We determine the biaxial strain in the (010) plane at which the volume per atom of HfSnO4 (P2/c) reaches 13.815 Å³ to within 0.020 Å³, using PBE calculations in CP2K 2026.2. Runs are available exclusively at -3.6, -2.4, -1.2 and 0 %, and no intermediate settings were examined.

An initial run at -2.4 % yields 13.962 Å³.

The present value is too high. Because stretching a crystal usually gives it more volume, the appropriate next setting is -3.6 %, and this yields 13.810 Å³.

The target is reproduced within the tolerance, and the search terminates at this point.